For GaIn2Sb3 (I-4m2), the biaxial strain in the (001) plane was sought at which the mean nearest-neighbour distance equals 2.817 Å, within 0.002 Å. The answer was obtained from PBE calculations in CP2K 2026.2. The settings at which runs are possible are limited to 0, +1, +2 and +3 %.

The search was started at 0 %, where 2.806 Å was obtained. Because the result so far was too low and stretching a crystal usually moves its atoms apart, +2 % was chosen next. It gave 2.827 Å.

The last two runs, joined by a straight line, reach the target at about +1.0 %. The run at +1 %, the nearest available setting, gave 2.816 Å. With this result the target of 2.817 Å is reached within the tolerance, and the search was ended after three runs.